Target: a bulk modulus of 44.9 GPa, within 0.6 GPa, among 11 crystals of space group P4/mmm that contain selenium. Candidates are calculated sequentially with PBE in VASP 6.6.1. For reference, the table below lists the mean nearest-neighbour distance of every candidate, taken from earlier calculations.

| candidate | mean nearest-neighbour distance (Å) |
|---|---|
| Sn3PbSeS3 | 2.9716 |
| AlSnAsSe | 2.8308 |
| AlGeAsSe | 2.7132 |
| Ca2ZnCdSe4 | 2.8972 |
| CaSn3Se2S2 | 2.9637 |
| Sn2TeSe | 3.1183 |
| Hg2TeSe | 2.9842 |
| AlPbAsSe | 2.8779 |
| Cd2SeS | 2.8152 |
| Sn2Pb2SeS3 | 2.9912 |
| MgSnSe2 | 2.9126 |

The choice of candidate is guided by earlier results for crystals of space group P4/mmm that contain selenium: in these, the mean nearest-neighbour distance and bulk modulus mostly move in opposite directions, so a larger mean nearest-neighbour distance points to a lower bulk modulus.

The first candidate is Ca2ZnCdSe4, with a calculated bulk modulus of 52.6 GPa.

Since the value is too high, Hg2TeSe is tried next because of its larger mean nearest-neighbour distance of 2.9842 Å. Its result is 51.0 GPa.

The result lies above the target. We therefore move to a larger mean nearest-neighbour distance and try Sn2TeSe (3.1183 Å), which gives 45.1 GPa.

As this falls within the tolerance, the search ends with this crystal after three runs.